Search for a target work function among films that contain gallium

Which of 12 films that contain gallium has a work function of 4.319 eV, within 0.020 eV? The work function is calculated for one candidate at a time with PBEsol in VASP 6.6.1.

For each candidate, the mean nearest-neighbour distance from earlier calculations is as follows.

| candidate | crystal structure | film | mean nearest-neighbour distance (Å) |
|---|---|---|---|
| MgSc2Ga2(100) | P4/mbm | 7.2 Å | 2.763 |
| Zr5Be3Ga2B5(11-20) | – | 8 Å, Ga at the surface | 2.107 |
| GaIn2Te3(100) | C2/m | 12.8 Å | 2.893 |
| GaInSb2(010) | Cm | 5.7 Å | 2.908 |
| MgGaIn2(110) | I-4m2 | 8.8 Å | 3.083 |
| Ga3Sb2P(100) | Imm2 | 6.2 Å | 2.448 |
| Ga3Bi2As(110) | – | 13 Å, As at the surface | 2.613 |
| MnGaFeBi(100) | Pmn2_1 | 4.1 Å | 2.530 |
| GaInN2(10-10) | R-3m | 5.4 Å | 1.951 |
| GaInBi2(001) | P-4m2 | 19.2 Å | 3.004 |
| AlGa2Sb2As(100) | I-4m2 | 5.3 Å | 2.726 |
| AlGaAu(110) | – | 11 Å, Al at the surface | 2.576 |

In earlier results for films that contain gallium, those with a larger mean nearest-neighbour distance mostly showed a smaller work function. Candidates are chosen with this in mind.

Starting with AlGaAu(110), the result is 4.626 eV. To lower the result, GaInSb2(010), with a larger mean nearest-neighbour distance of 2.908 Å, is calculated next: 4.362 eV. A straight line through the last two results puts the target at a mean nearest-neighbour distance of about 2.962 Å. Of those left, GaInBi2(001) comes nearest (3.004 Å) and gives 4.321 eV. This crystal meets the criterion, and the search concludes after three runs.